Which of the films that contain aluminium comes closest to the wanted density of states near the Fermi level

This search runs through 9 films that contain aluminium to find a density of states near the Fermi level of 0.9 states/eV per atom, allowing 0.1 states/eV per atom. Calculations with PBEsol in SIESTA are done for one crystal at a time.

Earlier calculations give the mean nearest-neighbour distance for every candidate. The values are as follows.

```
candidate,crystal structure,film,mean nearest-neighbour distance (Å)
Ti2AlRu2Si(001),–,"7 Å, Al at the surface",2.4455
AlCoCu(110),half-Heusler,9.7 Å,2.3416
Al2CuAg2(010),Immm,3.9 Å,2.6115
SrAl2Si2(11-20),P-3m1,6.3 Å,2.6196
LaAlGe(110),I4_1md,6.2 Å,2.6807
Al2InNi3(11-20),–,"8 Å, In at the surface",2.4448
Al5Co(001),P2/m,13.0 Å,2.5837
AlCuAg(100),I4mm,4.7 Å,2.5864
Al2NiRh(110),P4/mmm,8.4 Å,2.4721
```

Earlier results for films that contain aluminium show that those with a larger mean nearest-neighbour distance mostly have a lower density of states near the Fermi level. This guides the choice.

The first candidate is LaAlGe(110). Its density of states near the Fermi level comes out as 0.4 states/eV per atom.

This is too low, so a crystal with a smaller mean nearest-neighbour distance is next: Al2InNi3(11-20), with 2.4448 Å. It gives 0.7 states/eV per atom.

To raise the value, a candidate with a smaller mean nearest-neighbour distance is taken: AlCoCu(110), at 2.3416 Å. The result is 0.9 states/eV per atom.

The search is complete. This crystal is the one that was looked for.